## Choosing the pressure for a set band gap in PbS (rock salt)

The question is which pressure brings the band gap of PbS (rock salt) to 0.69 eV within 0.01 eV. It is answered by runs with G0W0@PBE in ABINIT. All calculations start from structures relaxed with r2SCAN. The available settings are limited to 0, 1, 2 and 3 GPa.

At 0 GPa, the first calculation gives 0.77 eV.

At the extreme setting of the first run, the value is too high. This leaves settings on one side only. The search moves to 1 GPa. It gives 0.69 eV.

This lies within the tolerance. The search ends after two runs.